Picking a crystal from crystals that contain selenium by its minimum direct gap

Which of 13 crystals that contain selenium had a minimum direct gap of 2.78 eV, within 0.08 eV? To find out, we calculated the minimum direct gap of one candidate at a time, using TPSS in VASP 6.6.1. Before these calculations, the crystal structures had been relaxed with PBEsol. Before starting, we collected the known mean atomic mass of each candidate in a table.

```
candidate,structure,mean atomic mass (u)
Zn2SeS,Cm,60.4
LuAgSeO,I4_1md,94.5
Ge3PbSe4,Cm,92.6
GeSe,R3m,75.8
Pb5Te2Se2S,Imm2,148.1
Pb3SeS2,P-3m1,127.4
Cd5TeSe2S2,I-4m2,91.2
Nb2Pd3Se8,Pbam,87.4
In2Se3,Imm2,93.3
ZnCdSe2,P3m1,83.9
FeSeS,Pmn2_1,55.6
MgTiSe3,R-3,61.8
SnSeO4,C2/c,43.6
```

Our choice was guided by earlier results for crystals that contain selenium. In those, a higher mean atomic mass had mostly come with a smaller minimum direct gap.

The first candidate was Pb3SeS2, and its minimum direct gap came out as 0.28 eV. Too low. We moved to a crystal with a lower mean atomic mass and chose SnSeO4, at 43.6 u. Its result was 2.79 eV. Its result fell within the tolerance of the target, and we ended the search after two runs.